We determine at what strain along [110] under uniaxial stress the uniaxial stress of ZrSnO3 (P4mm) comes to 0.9 GPa within a tolerance of 0.2 GPa. The calculations are carried out with r2SCAN in VASP 6.6.1. Runs are available at -1, -0.5, +0.5 and +1 % and at no other setting.

We begin at +1 %, where the calculation yields 1.6 GPa. As the current result is too high and more stretching needs more tensile stress, the search continues on the side this indicates, with −0.5 %. That run gives −0.7 GPa. A straight line through the last two runs reaches the target at about +0.54 %. The nearest available setting is +0.5 %, and there the calculation gives 0.9 GPa. That is close enough to the target, so the search stops at this point, having taken three runs.